**Biaxial strain in the (001) plane as a handle on the density of InCuGeSe4 (I-4)**

At which biaxial strain in the (001) plane does the density of InCuGeSe4 (I-4) reach 5.388 g/cm³, to within 0.008 g/cm³? We answer this with SevenNet-0+D3(BJ) calculations in SevenNet 0.13.0. Runs are possible only at the following settings: -2, -1, 0, +1 and +2 %.

The first run, at 0 %, gives 5.421 g/cm³. The value so far is too high. Since stretching a crystal usually lowers its density, the next run uses +2 %, which gives 5.347 g/cm³. A straight line through the last two runs reaches the target at about +0.9 %. The nearest available setting is +1 %, which gives 5.383 g/cm³. That meets the target: at +1 %, the result is 5.383 g/cm³, after three runs in all.

For reference, here are all the runs in the order they were carried out.

| strain (%) | density (g/cm³) |
|---|---|
| 0 | 5.421 |
| 2 | 5.347 |
| 1 | 5.383 |